## On the strain along [11-20] under uniaxial stress required for a given minimum optical phonon frequency of MgZnO2 (P3m1)

For MgZnO2 (P3m1), the strain along [11-20] under uniaxial stress is sought at which the minimum optical phonon frequency comes to 129.0 cm⁻¹, within 0.2 cm⁻¹. Each run is a calculation with PBEsol in the unnamed plane-wave code. The set of settings at which calculations were possible is limited to -3, -1.5, 0, +1.5 and +3 %.

Calculated at 0 %, the value is 128.5 cm⁻¹. The result falls short of the target, but one run alone does not show which way to move. A second run at −3 % gives 119.7 cm⁻¹. The last step moved the value away from the target, so the next calculation is made on the other side, at +3 %. It gives 129.8 cm⁻¹. The target falls between the values found at 0 % and +3 %. An intermediate setting, +1.5 %, is chosen next and gives 129.1 cm⁻¹. The target is thus reached within the tolerance, and the search ends here.